A target substitution energy: choosing among indium-doped crystals

To find which of 16 indium-doped crystals has a substitution energy of 1.7 eV, within 0.2 eV, we run PET-OMat-S+D3(BJ) calculations in UPET 0.3.1 on one candidate at a time.

Here is the distance to the site's neighbours of each candidate, as found in earlier calculations.

\begin{tabular}{lrrr}
\hline
candidate & crystal structure & defect & mean distance to neighbours (Å) \\
\hline
SiS2 & Ibam & In-doped, cell of 48 atoms & 2.4511 \\
ZrTiO4 & I-4m2 & In-doped, cell of 30 atoms & 2.1485 \\
Cd2SeS & P3m1 & In-doped, cell of 36 atoms & 2.5526 \\
SiC & P6\_3mc & In-doped, +1\% biaxial strain in the (0001) plane, cell of 32 atoms & 2.1122 \\
Al2CdS4 & spinel & In-doped, cell of 28 atoms & 2.5997 \\
MoSnS4 & P-6m2 & In-doped, cell of 24 atoms & 2.5695 \\
Zn6SeS5 & P3m1 & In-doped, cell of 36 atoms & 2.5258 \\
MgZnO2 & P2 & In-doped, cell of 32 atoms & 2.2101 \\
Mg3CdS4 & R3m & In-doped, −1.5\% biaxial strain in the (111) plane, cell of 32 atoms & 2.4794 \\
MgZn3SeS3 & R3m & In-doped, cell of 32 atoms & 2.4965 \\
ZrHf3O8 & Pmm2 & In-doped, cell of 24 atoms & 2.1281 \\
BaTiO3 & R3m & In-doped, cell of 35 atoms & 2.1445 \\
WS2 & R3m & In-doped, cell of 48 atoms & 2.5551 \\
KGaF4 & I-4m2 & In-doped, cell of 30 atoms & 2.0141 \\
SiGe3O8 & C2 & In-doped, cell of 24 atoms & 2.0450 \\
PbI2 & P6\_3mc & In-doped, cell of 24 atoms & 3.1660 \\
\hline
\end{tabular}

For indium-doped crystals, earlier results suggest that the substitution energy is mostly lower when the distance to the site's neighbours is larger. We let this guide the search. First comes In-doped MgZn3SeS3: 1.1 eV. That is too low, so the next crystal should have a smaller distance to the site's neighbours: In-doped SiS2, with 2.4511 Å. It gives 1.6 eV. That is close enough to the target of 1.7 eV, so this crystal is the answer.